Calculations with WC in SIESTA 5.4.2, done one candidate at a time, were used to find which of 12 films that contain tin has a surface energy of 0.8 J/m², within 0.1 J/m². Each candidate already has a calculated mean nearest-neighbour distance from earlier work. These are the values:

| candidate | crystal structure | film | mean nearest-neighbour distance (Å) |
|---|---|---|---|
| SnS(110) | Pnma | 7.5 Å | 2.645 |
| ZnSnF6(10-10) | R-3 | 7.6 Å | 1.956 |
| CuSn4(110) | Ccce | 11.1 Å | 2.684 |
| Ba2SnO4(001) | I4/mmm | 20.2 Å | 2.253 |
| SnPbSeS(11-20) | R3m | 10.5 Å | 2.724 |
| SnPbTeS(11-20) | R3m | 6.5 Å | 2.761 |
| ZnSnTeC(11-20) | R3m | 3.8 Å | 2.158 |
| CdSn2Te3(10-10) | P-3m1 | 3.9 Å | 2.864 |
| Cu3Sn(100) | Pmmn | 8.5 Å | 2.608 |
| PtSn2(111) | fluorite | 7.4 Å | 2.791 |
| GeSnO4(100) | Cmmm | 12.9 Å | 1.931 |
| GeSnTe2(110) | P4/mmm | 6.1 Å | 2.826 |

Previous results for films that contain tin say that a larger mean nearest-neighbour distance mostly means a lower surface energy, at least within this group. The search relies on that.

The first run, for SnPbSeS(11-20), gives 0.5 J/m². The result is too low. Ba2SnO4(001), whose mean nearest-neighbour distance is 2.253 Å and so smaller, gives 0.6 J/m². Too low. Moving to a smaller mean nearest-neighbour distance, I ran ZnSnF6(10-10) (mean nearest-neighbour distance 1.956 Å) and got 0.8 J/m². This crystal meets the target within the tolerance. Total: three runs.